The aim was to find the biaxial strain in the (001) plane at which the mean nearest-neighbour distance of TaNb3C2N2 (Pmm2) came to 2.2490 Å, within 0.0006 Å. The runs used r2SCAN in VASP 6.6.1. Only a fixed set of settings was available for the simulations: 0, +0.5, +1 and +1.5 %.

The search began at +0.5 %, which gave 2.2449 Å. With the current value too low, the search drew on a basic fact: stretching a crystal usually moves its atoms apart. Following it, the next run was made at +1 % and gave 2.2489 Å. This result fell within the tolerance, so no further runs were needed. In all, the search took two runs.